**A crystal with a set band gap, chosen from crystals of space group R3**

One candidate at a time, PBE+D3(BJ) calculations in VASP give the band gap of 9 crystals of space group R3, with the aim of reaching 2.404 eV within 0.050 eV. The calculations start from structures that had been relaxed beforehand with PBE. The table below gives the known mean atomic mass of each candidate.

```
candidate,mean atomic mass (u)
Cd2SiGeO6,42.15
Zn2GeSnO6,41.81
Al2GaInO6,33.45
AlGa2InO6,37.72
Ga3InO6,42.00
Zn4SiGeSn2O12,39.58
ZnCdSiGeO6,37.45
Si3Ge3N8,29.59
Al3InO6,29.18
```

Since earlier results for crystals of space group R3 show that those with a higher mean atomic mass mostly have a smaller band gap, the mean atomic mass of each candidate offered a guide to where its band gap would lie. For the first candidate, Al2GaInO6, the calculated band gap is 2.898 eV. This is above the target, and AlGa2InO6 is chosen next for its higher mean atomic mass of 37.72 u. It yields 2.390 eV. This matches the target of 2.404 eV, so the search stops with this crystal.